How the share of Ge replaced by Si sets the band gap of MgGeN2 (Pna2_1)

Using VASP 6.6.1 with HSE06, we search for the share of Ge replaced by Si at which the band gap of MgGeN2 (Pna2_1) equals 4.65 eV to within 0.07 eV. Before these calculations, the structures were relaxed with a different method, PBE. Only the following settings can be computed: 0, 25, 50, 75 and 100 %.

We begin at 0 %, which gives 3.85 eV. Since the first run sat at an extreme setting and gave too low a value, only one direction is left to search. The next run used 25 %. It gave 4.31 eV. By a linear estimate through the last two runs, the target lies near 43 %. The run at 50 %, the nearest available setting, gives 4.64 eV. With this, the target of 4.65 eV is met within the tolerance, and we stop.